**Screening crystals that contain rhenium for a target formation energy**

To find a formation energy of -2.28 eV/atom within 0.10 eV/atom among 10 crystals that contain rhenium, we calculated the candidates one at a time with PBEsol in ABINIT.

Here is the volume per atom for each candidate, taken from earlier calculations.

| candidate | volume per atom (Å³) |
|---|---|
| Sr2LiReO6 (I4/m) | 12.0 |
| NbRe3 (Cmmm) | 15.2 |
| Ba2LiReO6 (Fm-3m) | 13.1 |
| CsReS4 (I4_1/amd) | 32.5 |
| Ca2LiReO6 (Fm-3m) | 11.1 |
| ReW (CsCl type) | 15.2 |
| CsReO4 (I4_1/amd) | 21.2 |
| VRe (CsCl type) | 13.6 |
| AgRe2 (Fmmm) | 15.5 |
| Sr2LiReO6 (Fm-3m) | 11.9 |

In earlier results for crystals that contain rhenium, the ones with a larger volume per atom have mostly had a higher formation energy too. We use this to pick the next candidate. We start with CsReS4, which gives -0.56 eV/atom. Too high. We move to a smaller volume per atom and try CsReO4 (21.2 Å³), which gives -1.93 eV/atom. That is too high, so next comes a crystal with a smaller volume per atom: AgRe2, at 15.5 Å³. It gives 0.47 eV/atom. With AgRe2, the result moved away from the target instead of toward it. The volume per atom isn't all that counts, so we go on with the search. Since that is too high, we pick Ca2LiReO6, whose volume per atom is smaller at 11.1 Å³. Its result is -2.35 eV/atom. That fits, so the search stops with this crystal.